Which of these 9 crystals that contain tungsten reaches a minimum direct gap of 2.1 eV? A miss of up to 0.1 eV is allowed. We compute the minimum direct gap of one candidate after another, using LDA in SIESTA 5.4.2. Before these calculations, each crystal structure had been relaxed with rev-vdW-DF2. We start from the mean atomic mass, which is known for all candidates:

| candidate | structure | mean atomic mass (u) |
|---|---|---|
| W3MoTeSe7 | P3m1 | 110.7 |
| WMo3O12 | Pm | 41.5 |
| WMo3Te5Se3 | P3m1 | 112.2 |
| WMoSe4 | P-6m2 | 99.3 |
| W2Te3Se | C2/m | 138.2 |
| WMo3Se8 | Pmm2 | 92.0 |
| W4Te7Se | Pm | 142.3 |
| WMoTe3Se | Pm | 123.6 |
| WMoO6 | Pm | 47.0 |

We use a rule from earlier results for crystals that contain tungsten. A higher mean atomic mass usually comes with a smaller minimum direct gap. This guides the choice. The first candidate is W2Te3Se. Its minimum direct gap comes out at 1.0 eV. The result is below the target. We move to WMo3Se8, with a lower mean atomic mass of 92.0 u. Its result is 1.2 eV. That is too low. So we pick a crystal with a lower mean atomic mass: WMo3O12, whose mean atomic mass is 41.5 u. It gives 2.1 eV. This is the crystal we were looking for.